There are 13 crystals that contain silicon to choose from. The target is an effective hole mass of 0.27 mₑ, with a tolerance of 0.05 mₑ. The candidates are calculated one after another with HSE06 in VASP 6.6.1. These calculations start from structures that had already been relaxed with r2SCAN. Earlier calculations give the band gap for every candidate. We collect them in the following table.

| candidate | structure | band gap (eV) |
|---|---|---|
| ZrSi2GeO8 | Pm | 3.20 |
| CuSiAsS | R3m | 1.05 |
| Si2GeSn3N8 | Cm | 2.40 |
| Ca3SiS | Imma | 1.10 |
| TiSi2GeO8 | Pm | 3.00 |
| ZnCuAgSiS4 | I-4 | 2.41 |
| HfSi2GeO8 | Pm | 3.71 |
| NbRhSi | half-Heusler | 1.16 |
| Ca3SiO | Imma | 0.63 |
| Cu2SiSe3 | Cc | 1.43 |
| Si2GeSnO8 | Pm | 4.33 |
| Ca6Si2SO | C2/m | 1.17 |
| BSi2As | I-42d | 0.66 |

The choice of candidate follows earlier results. For crystals that contain silicon, the band gap and the effective hole mass mostly rise together.

The search begins with TiSi2GeO8. Its effective hole mass is 1.49 mₑ.

The last result is above the target. So I looked for a smaller band gap. BSi2As has a band gap of 0.66 eV and gives 0.25 mₑ.

This crystal meets the target. No further candidates need to be checked.